Solution: the biaxial strain in the (001) plane needed for a given volume per atom of Ta3NbC4 (C2/m)

Problem: find the biaxial strain in the (001) plane for which the volume per atom of Ta3NbC4 (C2/m) is 10.921 Å³, within 0.020 Å³. Method: calculations with LDA, carried out in SIESTA. Runs are possible at 0, +1, +2 and +3 % and at no other setting.

We start at 0 %. The result is 10.775 Å³. It is known that stretching a crystal usually gives it more volume. Since the value so far is too low, this points the search toward +2 %, and that setting gives 11.088 Å³.

The linear estimate from the last two runs is about +0.9 %. The closest setting we can use is +1 %, and there the result is 10.931 Å³. Since this value lies within the tolerance, no further run is needed.